I looked for a crystal among 10 films with (110) faces that contain chlorine with an ionisation energy of 5.537 eV, give or take 0.050 eV. Each candidate was calculated in turn with PBE in VASP.

The table below gives the mean nearest-neighbour distance of each candidate, taken from earlier calculations.

```
candidate         crystal structure                     film  mean nearest-neighbour distance (Å)
K2NaCl3(110)                 I4/mmm                   12.4 Å                               2.9329
Cs2PtBr4Cl2(110)                  –   8 Å, Cl at the surface                               2.7087
SrCa2Cl2F4(110)                   –  10 Å, Cl at the surface                               2.4876
BaPbCl4(110)                      –  10 Å, Pb at the surface                               2.9293
Li2BrCl(110)                 P4/mmm                   16.0 Å                               2.5697
KCl(110)                  CsCl type                    8.1 Å                               3.2890
K2BrCl(110)                  P4/mmm                    6.6 Å                               3.1957
BaCl2(110)                        –  10 Å, Ba at the surface                               3.0820
KNaCl2(110)                       –    8 Å, K at the surface                               2.8460
NaCl(110)                         –   8 Å, Na at the surface                               2.7317
```

For films with (110) faces that contain chlorine, earlier results point to a pattern: a larger mean nearest-neighbour distance usually comes with a lower ionisation energy. That is what I went by here. The search starts at Li2BrCl(110), whose ionisation energy is 6.878 eV. Above the target, so I went to a larger mean nearest-neighbour distance. K2NaCl3(110) (2.9329 Å) gives 6.241 eV. Too high. I moved to K2BrCl(110), whose mean nearest-neighbour distance is larger at 3.1957 Å, and got 6.125 eV. To bring the value down I chose KCl(110), with a larger mean nearest-neighbour distance (3.2890 Å). It gives 5.526 eV. KCl(110), at 5.526 eV, meets the target.